We are given 17 crystals of space group R3m. We look for one whose density equals 2.681 g/cm³ to within 0.200 g/cm³. Each candidate is calculated separately with LDA in VASP.

Each candidate's mean atomic mass is given below. These values are known before the search begins.

| candidate | mean atomic mass (u) |
|---|---|
| TaSi4C5 | 35 |
| Al4SiC2 | 23 |
| MnCd4S5 | 66 |
| ZnHgSe2 | 106 |
| Ge3Sn | 84 |
| Ga7AsP6 | 53 |
| Ga5AsN4 | 48 |
| Hf2Sn2Pb3C3 | 125 |
| Ge9Pb | 86 |
| Al3BSb4 | 72 |
| Na4HgRh2Si | 66 |
| Al2TeSe | 65 |
| Ge3C | 57 |
| BiAsTe2Se | 124 |
| Al3InSb3N | 72 |
| Si7Ge | 34 |
| AlInSbP | 74 |

Among crystals of space group R3m, a higher mean atomic mass mostly goes with a higher density. This is known from earlier results. It helps us choose the next candidate.

We start with TaSi4C5. The calculation gives 5.364 g/cm³. That value is too high. A lower mean atomic mass should help, so we try Al4SiC2 (23 u). The result is 2.804 g/cm³. The tolerance is met. We have found the crystal after two runs.